For SiO2 (rutile), the task is to find the pressure at which the minimum direct gap equals 7.99 eV to within 0.02 eV. The runs below are G0W0@PBE calculations done in ABINIT. For the structure relaxation, PBEsol was used, which is not the method behind the values shown here. The set of allowed settings is limited to 0, 2, 4 and 8 GPa.

The search begins with a run at 0 GPa, which gives 7.86 eV. The first run used a setting at one end of the range, and its value came out too low. Only settings on one side remain, so the next run uses 4 GPa. It gives 8.11 eV.

If we draw a straight line through the last two results, it meets the target at roughly 2.1 GPa. We use the closest setting, 2 GPa, and obtain 7.99 eV. Since this is close enough to 7.99 eV, the search is complete.